## Single layers that contain sulfur with a prescribed minimum direct gap

The search covers 11 single layers that contain sulfur, with a minimum direct gap of 1.609 eV, within 0.030 eV, as the aim. One candidate at a time is calculated with WC in SIESTA.

Earlier calculations supply the mean nearest-neighbour distance of the candidates, which the table below collects.

| candidate | mean nearest-neighbour distance (Å) |
|---|---|
| ZrSn3S8 | 2.58 |
| HfSn3S8 | 2.58 |
| BiSbS3 | 2.75 |
| Ga2SeS | 2.40 |
| PtSnS4 | 2.43 |
| SnSeS | 2.69 |
| W2TeS3 | 2.46 |
| ZrSeS | 2.60 |
| PtSeS | 2.45 |
| TiSn3S8 | 2.53 |
| Sn2Se3S | 2.67 |

In single layers that contain sulfur, as earlier results show, the minimum direct gap mostly falls as the mean nearest-neighbour distance rises, being smaller where the mean nearest-neighbour distance is larger, and the choice follows this.

The search starts with Ga2SeS, which gives 2.550 eV.

Too high. Moving to a larger mean nearest-neighbour distance, the next candidate is ZrSeS (2.60 Å), which gives 1.185 eV.

A linear estimate from the last two results places the target near a mean nearest-neighbour distance of 2.54 Å. The closest remaining candidate is TiSn3S8 (2.53 Å), which gives 0.939 eV.

Against expectation from the mean nearest-neighbour distance, the result for TiSn3S8 lies further from the target. Further candidates follow. Since the result is too low, PtSnS4 is taken next, with its smaller mean nearest-neighbour distance of 2.43 Å. It gives 1.718 eV.

The last two results, joined by a straight line, point to a mean nearest-neighbour distance of about 2.44 Å. Of the remaining crystals, PtSeS, with 2.45 Å, is closest and gives 1.607 eV.

The crystal sought is thus found, its value meeting the target of 1.609 eV within the tolerance.